In this search, the setting that changes is the biaxial strain in the (10-10) plane, and the goal is a volume per atom of 13.091 Å³ for Ta2CS (R-3m), within 0.030 Å³. All runs use PBEsol in the unnamed plane-wave code. Only the following settings can be computed: -3.6, -2.4, -1.2 and 0 %.

The search opens at −3.6 %, with a result of 12.915 Å³. It is known that stretching a crystal usually gives it more volume. Because the result obtained so far is too low, the next run uses −1.2 %, and it yields 13.275 Å³. The last two points, joined by a straight line, suggest about −2.4 %. So the next run is at −2.4 %, the nearest setting, with a result of 13.089 Å³. The value now falls within the accepted range around the target, so the search is complete after three runs.